Calculations with PBEsol in Quantum ESPRESSO are used to determine the strain along [001] under uniaxial stress at which the transverse strain of BaSrHf2O6 (P4/mmm) equals 0.38 %, within a tolerance of 0.04 %. The setup permits calculations at -2, -1, +1 and +2 %, and no other values can be chosen.

We begin at +2 % and obtain -0.35 %. The value obtained so far is too low. Since a crystal that is stretched in one direction usually shrinks across it, the next run uses +1 %, which gives -0.18 %. The last two runs suggest, by a linear estimate, a setting of about -2.3 %. The closest one available is -2 %, and it yields 0.37 %. With this value the target of 0.38 % is met within the tolerance, and the search is finished.